Question: at which biaxial strain in the (010) plane does the strain normal to the plane of Ti3N2O3 (Cm) reach −0.34 %, within 0.08 %? Calculations with PET-OMAD-S in UPET answer it. Runs are available only at -1, -0.5, +0.5 and +1 %.

At −1 %, the first run gives 0.83 %.

The value so far is too high. Since a crystal that is stretched in a plane usually gets thinner across it, the next setting is +0.5 %. It gives −0.39 %.

That is close enough to −0.34 %. Search done after two runs.